## Finding the strain along [11-20] under uniaxial stress that gives HfVSe3S (P3m1) the wanted uniaxial stress

We want to find the strain along [11-20] under uniaxial stress that brings the uniaxial stress of HfVSe3S (P3m1) to 0.988 GPa, within 0.200 GPa. The uniaxial stress is calculated with PBE+D3(BJ), using VASP 6.6.1. Runs are possible at -2, -1, +1 and +2 % and at no other setting.

A first run at -1 % gives -1.089 GPa. So far the result is too low. It is known that more stretching needs more tensile stress, and this points to +2 % as the next setting. That run gives 1.932 GPa.

A straight line through the last two runs reaches the target at about +1.1 %. The nearest available setting is +1 %, which gives 1.015 GPa. With this result inside the tolerance, the search for 0.988 GPa is complete after three runs.